In search of the right biaxial strain in the (0001) plane: the density of ZnCdTe2 (R3m)

At which biaxial strain in the (0001) plane does the density of ZnCdTe2 (R3m) reach 6.08 g/cm³, within 0.02 g/cm³? Calculations with PBEsol in GPAW are used to answer this question. Within this study, a crystal can be computed at -4.5, -3, -1.5 and 0 % only.

A first calculation at -1.5 % yields 5.96 g/cm³.

It is well established that stretching a crystal usually lowers its density. As the current result was too low, the setting -3 % was the sensible next choice, and it returned 6.08 g/cm³.

The result falls within the tolerance, which concludes the search.